Among 12 crystals that contain manganese, one is sought whose maximum zone-centre phonon frequency without LO shift equals 244 cm⁻¹ within 5 cm⁻¹. Each candidate is calculated in turn with LDA in CP2K.

For each candidate, the mean nearest-neighbour distance has already been calculated. These values are given in the table that follows.

| candidate | structure | mean nearest-neighbour distance (Å) |
|---|---|---|
| MnS | rock salt | 2.45 |
| MnCoS | half-Heusler | 2.29 |
| MnZnTe2 | P-3m1 | 2.82 |
| MnFeTe2 | P-4m2 | 2.55 |
| Mn2P | I4/mcm | 2.24 |
| MnNiSb | half-Heusler | 2.50 |
| MnCoTe | half-Heusler | 2.49 |
| MnCoSe | half-Heusler | 2.38 |
| MnCo2Ge | Heusler | 2.42 |
| MnPbI4 | R-3m | 3.01 |
| MnFe | WC type | 2.38 |
| MnTe | rock salt | 2.79 |

In earlier results for crystals that contain manganese, those with a larger mean nearest-neighbour distance mostly had a lower maximum zone-centre phonon frequency without LO shift. The search relies on this trend when choosing candidates.

The first calculation is made for MnCoTe and yields 257 cm⁻¹.

The result lies above the target, so the search turns to MnNiSb, whose mean nearest-neighbour distance of 2.50 Å is larger. Its calculated value is 247 cm⁻¹.

That result is within the tolerance, so this is the crystal that was sought.